The task is to find, among 11 crystals that contain sodium, one whose minimum direct gap is 10.5 eV, within 0.1 eV. Candidates are calculated one after another with HSE06 in the unnamed plane-wave code. The mean atomic masses of all candidates are available beforehand and listed here:

```json
[
  {"candidate": "NaCdAgSiS4 (I-4)", "mean atomic mass (u)": 49.9},
  {"candidate": "Na3P (ReO3 type)", "mean atomic mass (u)": 25.0},
  {"candidate": "NaGa2AgTe4 (I-4)", "mean atomic mass (u)": 97.6},
  {"candidate": "Na2GaInS4 (I-4)", "mean atomic mass (u)": 44.8},
  {"candidate": "NaBF4 (Cmcm)", "mean atomic mass (u)": 18.3},
  {"candidate": "NaNbO3 (P4mm)", "mean atomic mass (u)": 32.8},
  {"candidate": "Ba2Na4SrCaBi4 (C2/m)", "mean atomic mass (u)": 110.9},
  {"candidate": "NaAlTe2 (I-42d)", "mean atomic mass (u)": 76.3},
  {"candidate": "Na3VTe4 (P-43m)", "mean atomic mass (u)": 78.8},
  {"candidate": "NaInS2 (I-42d)", "mean atomic mass (u)": 50.5},
  {"candidate": "NaZn2AlTe4 (I-42m)", "mean atomic mass (u)": 86.4}
]
```

Earlier results for crystals that contain sodium show that those with a higher mean atomic mass mostly have a smaller minimum direct gap. We use this to guide the choice.

For NaGa2AgTe4, the first crystal calculated, the minimum direct gap is 1.6 eV.

That's too low, so next is a crystal with a lower mean atomic mass: NaBF4, at 18.3 u. It gives 10.5 eV.

That matches the target within the tolerance. This crystal is the one we were looking for.